Adjusting the share of Zn replaced by Cd until MgZn3O4 (Amm2) has the required lattice parameter a

The question is which share of Zn replaced by Cd gives MgZn3O4 (Amm2) a lattice parameter a of 3.255 Å, to within 0.010 Å. I answered it with SCAN calculations in VASP 6.6.1. Runs are only available at 0, 33.3, 66.7 and 100 %.

I started at 66.7 % and got 3.384 Å. Too high. With one point the direction is unclear, so a second run at 0 % gives 3.260 Å. That is close enough, so the search stops after two runs.